**Search for the share of C replaced by P at which TaNbC2 (P-6m2) reaches a target density**

Which share of C replaced by P gives TaNbC2 (P-6m2) a density of 7.2 g/cm³, within 0.1 g/cm³? This is determined with PBE in VASP 6.6.1. No settings other than 0, 33.3, 50, 83.3 and 100 % are available for runs.

Starting at 0 % gives 9.4 g/cm³.

Run one, at the limit of the range, gave too high a value, which leaves the settings on one side. Of these, 50 % is next and yields 8.0 g/cm³.

By a straight line through the last two runs, the target lies near 79 %. At 83.3 %, the nearest available setting, the result is 7.4 g/cm³.

Taking the last two runs as a straight line, the target falls at about 94 %. The closest setting available, 100 %, yields 7.2 g/cm³.

This is within the tolerance. The search is complete after four runs.